Task: find the thickness of a film with (001) faces at which the mean nearest-neighbour distance of TiMo (P2_1/m) reaches 2.693 Å, within 0.002 Å. Each trial is an EAM calculation in LAMMPS 22 Jul 2025. You may choose from 5.1, 10.1, 15.2 and 20.2 Å, and no other settings are possible.

Starting at 20.2 Å, the result is 2.698 Å. Since the starting setting was an extreme one and its result came out too high, the search can only move in one direction. Trying 15.2 Å gives 2.693 Å. Since this is within the tolerance, no further runs are needed. In total the search took two runs.